We want the uniaxial stress of Si2C3 (I-4m2) at 5.548 GPa, within 1.000 GPa, and need the strain along [001] under uniaxial stress that gets us there. Method: Tersoff, program: LAMMPS 22 Jul 2025. The available settings are limited to -2.4, -1.2, +1.2 and +2.4 %, and the answer must be sought among these.

At −2.4 % the first run comes out at −11.020 GPa.

With the value too low and knowing that more stretching needs more tensile stress, we step over to +1.2 %. That run gives 5.282 GPa. That is within the tolerance, so the search stops here after two runs.